A wanted electron affinity for YN (rock salt), reached by changing the thickness of a film with (001) faces

At which thickness of a film with (001) faces does the electron affinity of YN (rock salt) come to 3.06 eV? The tolerance is 0.01 eV. Runs are done with PW91 in Quantum ESPRESSO. Relaxation of the structures preceded these runs and used r2SCAN. The choice is limited to 7.4, 12.3, 17.2 and 22.1 Å. Runs at other settings are not possible.

The first run is at 17.2 Å. It gives 3.04 eV. The value lies below the target. A second run at 12.3 Å should show the direction. It gives 2.98 eV.

Wrong direction. Next: 22.1 Å, on the opposite side. Result: 3.06 eV. This is close enough. The search is complete after three runs.